## Control of the volume per atom of ZnF2 (rutile) by the pressure

We ask at which pressure the volume per atom of ZnF2 (rutile) reaches 10.83 Å³ within 0.05 Å³, and answer this with PBEsol calculations in GPAW 26.7.0. We compute this quantity only at 0, 3, 6, 9 and 12 GPa.

The search begins at 0 GPa, which yields 11.61 Å³. So far the value is too high. The known trend that pressure lowers the volume per atom points toward 3 GPa, and the run there produces 11.32 Å³. A straight line through the last two runs reaches the target at about 8.1 GPa. The nearest available setting, 9 GPa, gives 10.84 Å³. The run at 9 GPa gives 10.84 Å³ and meets the target of 10.83 Å³, after three runs in total.

The table below lists all runs described above in the order in which we performed them.

\begin{tabular}{lr}
\hline
pressure (GPa) & volume per atom (Å³) \\
\hline
0 & 11.61 \\
3 & 11.32 \\
9 & 10.84 \\
\hline
\end{tabular}